### Tuning the density of states near the Fermi level of La (hcp) by biaxial strain in the (10-10) plane

We search for the biaxial strain in the (10-10) plane that brings the density of states near the Fermi level of La (hcp) to 1.854 states/eV per atom within 0.004 states/eV per atom, using WC in SIESTA 5.4.2. The structures come from a prior relaxation with r2SCAN. Runs are available at -2.25, -1.5, -0.75 and 0 % and at no other setting.

At -2.25 %, the first calculation yields 1.801 states/eV per atom.

With the first run at an end setting already too low, the search continues in the one direction left open. It tries -1.5 % and obtains 1.826 states/eV per atom.

From the last two runs, a linear estimate puts the target at about -0.66 %. The run at -0.75 %, the nearest available setting, returns 1.855 states/eV per atom.

This falls inside the tolerance, and no further run is needed.